To determine at which strain along [0001] under uniaxial stress the band gap of HfS2 (CdI2 type) comes to 0.925 eV (within 0.004 eV), we performed a series of LDA calculations with ABINIT. Structural relaxation preceded these calculations and was done with HSE06+D3. Runs can be carried out only at -2, -1, 0, +1 and +2 %, with no intermediate settings.

At 0 %, the initial run returns 1.003 eV.

As the value exceeds the target and one run alone gives no indication of direction, we tried -2 % next and obtained 0.926 eV.

This value is within the tolerance, so the search ends after two runs.